Calculations with non-SCC DFTB in DFTB+ 25.1 determine which strain along [1-100] under uniaxial stress brings the mean nearest-neighbour distance of SiC (R3m) to 1.8897 Å, within 0.0008 Å. The available settings are restricted to -1.5, -0.75, 0, +0.75 and +1.5 %.

The search starts at +0.75 %, which gives 1.8983 Å.

The current value is too high. Since stretching a crystal usually moves its atoms apart, the next run moves to −0.75 %, which gives 1.8897 Å. This is within the tolerance of the target, and the search stops after two runs.